A target formation energy among crystals that contain vanadium

We have 11 crystals that contain vanadium and want one whose formation energy is 0.501 eV/atom, plus or minus 0.090 eV/atom. One candidate at a time, we calculate it with PBEsol in CP2K. Each candidate's volume per atom is already known from earlier calculations, and the table shows them.

<table>
<tr><th>candidate</th><th>structure</th><th>volume per atom (Å³)</th></tr>
<tr><td>VO2</td><td>rutile</td><td>9.71</td></tr>
<tr><td>Ta2VAl9</td><td>Fmmm</td><td>15.43</td></tr>
<tr><td>Rb2KVO8</td><td>I-42m</td><td>15.37</td></tr>
<tr><td>VAlFe2</td><td>Heusler</td><td>11.29</td></tr>
<tr><td>ZrVN2</td><td>R-3m</td><td>10.21</td></tr>
<tr><td>VFeP</td><td>half-Heusler</td><td>12.39</td></tr>
<tr><td>VRuO4</td><td>Cmmm</td><td>9.96</td></tr>
<tr><td>VPb3</td><td>Pm-3n</td><td>27.03</td></tr>
<tr><td>MgV2O6</td><td>C2/m</td><td>13.01</td></tr>
<tr><td>VWSi3Ge</td><td>P4mm</td><td>13.50</td></tr>
<tr><td>ZrTaVSi6</td><td>P2</td><td>14.46</td></tr>
</table>

Earlier results for crystals that contain vanadium show that those with a larger volume per atom mostly have a higher formation energy. That gives us a way to choose the next candidate.

So we try VWSi3Ge first, and the formation energy is -0.353 eV/atom. The value is below the target, so we move to Ta2VAl9, with its larger volume per atom of 15.43 Å³. It gives -0.295 eV/atom. The result is below the target, so we pick a crystal with a larger volume per atom, namely VPb3 at 27.03 Å³, and get 0.524 eV/atom. This is close enough to the target of 0.501 eV/atom, so the search can stop with this crystal.